Using UPET with PET-MAD-S 1.6, the longitudinal speed of sound was computed candidate by candidate to find which of 11 crystals that contain zirconium comes to 6.123 km/s within 0.100 km/s.

Earlier calculations provide the mean nearest-neighbour distance of each candidate, as given in the table below.

| candidate | structure | mean nearest-neighbour distance (Å) |
|---|---|---|
| Zr4Si3Ge5 | Cm | 2.63 |
| ZrHfRe4 | P6_3mc | 2.74 |
| Zr3GeO8 | Pmmm | 2.02 |
| ZrHfTiRuN4 | Pm | 2.15 |
| ZrHfN2 | P4mm | 2.26 |
| ZrZn3 | Fm-3m | 2.75 |
| ZrHf5N6 | P-62m | 2.26 |
| ZrHf2N4 | spinel | 2.11 |
| Zr3C2 | P-3m1 | 2.29 |
| Ba2ZrTiO6 | Fm-3m | 2.18 |
| Ba3ZrSn2O9 | P-3m1 | 2.24 |

For crystals that contain zirconium, earlier results indicate that the longitudinal speed of sound is mostly lower where the mean nearest-neighbour distance is larger. This relation was used to choose candidates.

The search opens with ZrHf2N4, whose longitudinal speed of sound comes out at 6.285 km/s. As the value is above the target, ZrHfTiRuN4 is chosen next for its larger mean nearest-neighbour distance of 2.15 Å, and it gives 6.792 km/s. With ZrHfTiRuN4, the result departs from the target instead of approaching it, so the mean nearest-neighbour distance cannot be the only factor. As the value is above the target, Zr3C2 is chosen next for its larger mean nearest-neighbour distance of 2.29 Å, and it gives 5.931 km/s. Below target. Next is ZrHfN2, chosen for its smaller mean nearest-neighbour distance (2.26 Å), with the result 6.171 km/s. The search thus ends with this crystal, which meets the target within the tolerance.